The aim is to find the biaxial strain in the (001) plane at which the mean nearest-neighbour distance of RbNb2O5 (Cmmm) reaches 2.0954 Å, to within 0.0020 Å. This is answered with PET-MAD-S 1.6 calculations in UPET. Only the settings -2.25, -1.5, -0.75 and 0 % are available for these runs.

Run one is made at 0 % and gives 2.1095 Å. The value so far is too high. Since stretching a crystal usually moves its atoms apart, the next setting lies on the side this indicates, and -0.75 % gives 2.1040 Å. Fitting a straight line to the last two results puts the target at roughly -1.92 %. The closest setting that can be used is -2.25 %, and it gives 2.0900 Å. The last two points, joined by a straight line, meet the target at around -1.67 %. Taking the nearest available setting, -1.5 %, the result is 2.0987 Å. None of the available settings gives a result within tolerance. The nearest is -1.5 %, at 2.0987 Å. The target, 2.0954 Å, lies between the results for the neighbouring settings -2.25 % and -1.5 %, and a straight line between these reaches it at about -1.78 %.